Search over pressure for a chosen refractive index of LiI (rock salt)

This search looks for the pressure that brings the refractive index of LiI (rock salt) to 2.104, to within 0.005, using PBE calculations in ABINIT. Runs are available only at the following settings: 0, 1, 2, 3 and 4 GPa.

The first run, at 0 GPa, gives 2.032. Only settings on one side of the first run remain, since that run sat at the end of the range and fell below the target. Running 2 GPa gives 2.089. The last step went the right way but not far enough. The next run goes further, to 3 GPa, and gives 2.113. Between 2 GPa and 3 GPa the result passes the target of 2.104, but both values stay outside the tolerance and no further setting is available. The best result is 2.113, at 3 GPa. A straight line through the two results reaches the target at about 2.6 GPa.